This search looks for a crystal with a shear modulus of 52.46 GPa, within 2.00 GPa, among 12 crystals that contain magnesium. Each candidate is calculated separately with MACE-MPA-0 as implemented in MACE 0.3.16. Earlier calculations give the following values of mean nearest-neighbour distance for the candidates.

| candidate | structure | mean nearest-neighbour distance (Å) |
|---|---|---|
| MgZnCd2S4 | P3m1 | 2.4525 |
| MgSnPbS3 | P3m1 | 2.8094 |
| Mg4TeSe2S | Pm | 2.5701 |
| CaMgAl4O8 | F-43m | 1.9617 |
| Ca2MgO3 | P-3m1 | 2.3052 |
| Mg4CdTeS4 | R3m | 2.5146 |
| Li4Mg2SiSn | Cmm2 | 2.7285 |
| Mg4CdHgAs4 | Pm | 2.7287 |
| MgGa6Fe6 | P6/mmm | 2.5435 |
| Mg2ZnCdW4O16 | C2 | 1.9257 |
| LiMg2Sc3In2 | P-4m2 | 3.0308 |
| MgZn5O6 | C2 | 1.9972 |

Earlier results for crystals that contain magnesium show that those with a larger mean nearest-neighbour distance mostly have a lower shear modulus. This guides the choice of candidates.

1. The search begins with Mg4CdHgAs4, which gives 12.67 GPa.
2. As the result lies below the target, MgZn5O6 is chosen next for its smaller mean nearest-neighbour distance of 1.9972 Å. It yields 42.41 GPa.
3. This is below the target, so a crystal with a smaller mean nearest-neighbour distance is taken next: Mg2ZnCdW4O16, with a mean nearest-neighbour distance of 1.9257 Å. It gives 51.99 GPa.

With this result the target of 52.46 GPa is met within the tolerance, and the search among the crystals ends here.